For Bi4Se3 (R-3m), we look for the biaxial strain in the (0001) plane that gives a volume per atom of 30.153 Å³ within 0.030 Å³. Each run is a calculation with PBE+D3(BJ) in VASP. Only the settings -0.8, 0, +0.8 and +1.6 % can be used in the calculations.

Starting at 0 %, the value comes out as 29.802 Å³. It is known that stretching a crystal usually gives it more volume. With the present value too low, the search therefore continues with +0.8 %, and the result is 29.980 Å³. The last two runs suggest, by a linear estimate, a setting of about +1.58 %. The closest one available is +1.6 %, and it yields 30.156 Å³. This result lies within the tolerance of the target, and the search ends here.